This example asks at which strain along [001] under uniaxial stress the volume per atom of ZnGeN2 (Pna2_1) equals 11.32 Å³, to within 0.01 Å³. We answer it by calculations in UPET with PET-MAD-S 1.6. Calculations are available only at the following settings: -1, 0, +1 and +2 %.

The first run, at 0 %, gives 11.35 Å³. The value so far is too high. Since stretching a crystal usually gives it more volume, the next setting should lie on the side this indicates, so we try -1 %. It gives 11.28 Å³. No available setting meets the target. The neighbouring settings -1 % and 0 % give results on either side of 11.32 Å³, yet both fall outside the tolerance. The nearest is 0 %, with 11.35 Å³, and linear interpolation between the two places the target at about -0.4 %.